## Determination of the pressure that gives ZrTi6N7 (R-3m) a prescribed density

Calculations with PET-OMAD-S in UPET are used to find the pressure at which the density of ZrTi6N7 (R-3m) comes to 6.269 g/cm³, allowing a deviation of 0.020 g/cm³. Calculations can be performed only at the following settings: 0, 5, 10 and 20 GPa.

Starting at 0 GPa, one obtains 5.869 g/cm³. The value obtained so far is too low. Since pressure raises the density, the next run is made at 5 GPa, which gives 5.975 g/cm³. A linear estimate from the last two results places the target near 18.9 GPa. The run is therefore made at 20 GPa, the closest setting available, and yields 6.270 g/cm³. The result is thus close enough to the target, and the search is complete after three runs.